Which share of Sr replaced by Ca gives the wanted lattice parameter c for SrSi2 (I4_1/amd)

I looked for the share of Sr replaced by Ca at which SrSi2 (I4_1/amd) has a lattice parameter c of 13.6918 Å, within 0.0100 Å. The runs used PBEsol in GPAW. Keep in mind that the settings are limited to 0, 25, 50, 75 and 100 %.

I began with a run at 0 %. It came out at 13.7715 Å. The value from the first run was too high, and that run already used an extreme setting. So the search can only go one way. 50 % comes next and gives 13.6012 Å.

From the last two runs, a linear estimate gives roughly 23 %. So I ran 25 %, the nearest setting. That gave 13.6882 Å. This lies within the tolerance of the target. The search took three runs.